# Crystals that contain silicon with a given density

Which of 12 crystals that contain silicon has a density of 7.90 g/cm³, within 0.30 g/cm³? The density is calculated for one candidate at a time with PET-MAD-S 1.6 in UPET. The table lists the known mean atomic mass of every candidate.

```
candidate     structure  mean atomic mass (u)
Si2Ge                Cm                    43
ZrSi4Ge4C            Cm                    51
ZrVSiGe              Pm                    61
TaSiGe             I4mm                    94
Si3N4             I-43d                    20
TaSiC2            P-4m2                    58
Hf3Co2Si3          Cmcm                    92
MoSiGe             Fdd2                    66
HfIrSi2          Pmn2_1                   107
Zn3CuSiSn3P8         C2                    56
Mg4SiGe          P4/mmm                    33
CdSi4              Fmmm                    45
```

In earlier results for crystals that contain silicon, those with a higher mean atomic mass mostly showed a higher density. Candidates are chosen with this in mind.

1. ZrVSiGe is taken first and gives 6.31 g/cm³.
2. Too low, so the search turns to a higher mean atomic mass, choosing MoSiGe (66 u), which gives 7.72 g/cm³.

The search ends here, as this crystal fulfils the requirement.